## Selection from crystals of space group C2/m by formation energy

The question was which of 13 crystals of space group C2/m has a formation energy of -2.91 eV/atom, within 0.09 eV/atom. The formation energy was calculated with PBE+U in VASP, for one candidate at a time. Known values of the mean atomic mass for all candidates are listed below.

| candidate | mean atomic mass (u) |
|---|---|
| La2Cr2SiO9 | 39.6 |
| K2Nb4Cr2O13 | 36.3 |
| Mg3VNi3O8 | 28.5 |
| KMn2Ag7O6 | 62.5 |
| FeNi4Ag3O8 | 46.4 |
| LaV4Ag3O12 | 42.9 |
| Ti8CrAg2O19 | 31.8 |
| V3Ag2SbO8 | 44.2 |
| Cr3Bi2SbO9 | 56.0 |
| Gd2Y6Rh5B12 | 59.7 |
| Li3Mn2InO6 | 28.5 |
| V2Mn2O7 | 29.4 |
| Mn2Ag2TeO6 | 49.9 |

The candidates were chosen with the help of earlier results for crystals of space group C2/m, in which a higher mean atomic mass mostly goes together with a higher formation energy.

The search was started with LaV4Ag3O12, which gave -2.08 eV/atom.

Too high a result was obtained, and the next candidate, Ti8CrAg2O19, was picked for its lower mean atomic mass of 31.8 u. Its result is -3.01 eV/atom.

A linear estimate from the last two results places the target at a mean atomic mass of about 33.0 u. The nearest remaining candidate is K2Nb4Cr2O13, at 36.3 u, which gave -2.75 eV/atom.

No crystal meeting the criteria was identified in three runs. A mean atomic mass in the range 31.8 u to 36.3 u is indicated by the results and by the rule used for the search, but no candidate that has not yet been tried lies in that range. The best result, -3.01 eV/atom, was obtained for Ti8CrAg2O19.